At what biaxial strain in the (001) plane does the Fermi velocity of Rh (fcc) reach 6.159 ×10⁵ m/s, within 0.020 ×10⁵ m/s? Calculations with r2SCAN in the unnamed plane-wave code are used to answer this. The available settings are limited to -1.5, -0.75, 0, +0.75 and +1.5 %.

The search begins at 0 %, with a result of 6.377 ×10⁵ m/s. Being above the target, this result alone does not show which way to move. A run at +1.5 % gives 6.170 ×10⁵ m/s. This meets the target of 6.159 ×10⁵ m/s within the tolerance, and no further runs are needed.